**Finding the pressure that gives BiSbTe3 (Cc) a target lattice parameter c**

Goal: the pressure at which BiSbTe3 (Cc) has a lattice parameter c of 7.8077 Å, within 0.0040 Å. Calculations with PBE in VASP. Runs are possible only at 0, 0.5, 1 and 1.5 GPa.

Beginning at 1.5 GPa: 7.7579 Å. Pressure usually shortens the lattice parameters. With the value too low, this points to 0.5 GPa, which gives 7.8055 Å. This is within tolerance, and the search ends after two runs.